Finding the pressure that gives CSO (R3m) a chosen minimum direct gap

At what pressure does the minimum direct gap of CSO (R3m) come to 8.984 eV, within 0.040 eV? To answer this, we carried out QSGW calculations with VASP 6.6.1. The geometries entering these calculations come from a prior relaxation with HSE06+D3. Runs could be performed only at 0, 0.5, 1 and 2 GPa.

The search begins at 0 GPa, with a result of 9.667 eV. Because the first run was made at an extreme setting and its value came out too high, the search can move in one direction only. With 0.5 GPa, the result is 9.509 eV.

A straight line through the last two runs reaches the target at about 2.16 GPa. The nearest available setting is 2 GPa, which gives 8.958 eV. This is within the tolerance of the target, and the search ends here.